Target Debye temperature in crystals of three elements: a candidate search

Which of 12 crystals of three elements has a Debye temperature of 165.9 K, within 10.0 K? This was determined by calculating the Debye temperature of one candidate at a time in VASP 6.6.1 with PBEsol+U. Values of mean nearest-neighbour distance known from earlier calculations are listed below for each candidate:

<table>
<tr><th>candidate</th><th>mean nearest-neighbour distance (Å)</th></tr>
<tr><td>FeSbI (Pmn2_1)</td><td>2.5369</td></tr>
<tr><td>ScNiBi (half-Heusler)</td><td>2.6497</td></tr>
<tr><td>HfPbO3 (cubic perovskite)</td><td>2.2199</td></tr>
<tr><td>ScNiP (half-Heusler)</td><td>2.4113</td></tr>
<tr><td>ScNiSb (half-Heusler)</td><td>2.5946</td></tr>
<tr><td>Zn2TeSe (P3m1)</td><td>2.4649</td></tr>
<tr><td>FeAsI (Pmn2_1)</td><td>2.4272</td></tr>
<tr><td>TiSiO4 (I-4m2)</td><td>1.8049</td></tr>
<tr><td>PbTiO3 (cubic perovskite)</td><td>2.1369</td></tr>
<tr><td>FePI (Pmn2_1)</td><td>2.3581</td></tr>
<tr><td>CuAgSe (Cmcm)</td><td>2.4194</td></tr>
<tr><td>HgZnTe2 (P-4m2)</td><td>2.6791</td></tr>
</table>

Earlier results for crystals of three elements indicate that those with a larger mean nearest-neighbour distance mostly have a lower Debye temperature, and the choice was guided by this. The first candidate is Zn2TeSe, for which a Debye temperature of 242.6 K is obtained. This is too high, so a crystal with a larger mean nearest-neighbour distance is taken next: ScNiSb, with a mean nearest-neighbour distance of 2.5946 Å. It gives 400.9 K. For ScNiSb, the result went the wrong way despite its mean nearest-neighbour distance. Other factors besides mean nearest-neighbour distance clearly play a part, so further candidates are calculated. To bring the result down, HgZnTe2 was tried, having a larger mean nearest-neighbour distance of 2.6791 Å. It gives 171.5 K. The result lies within tolerance, so this is the crystal being searched for.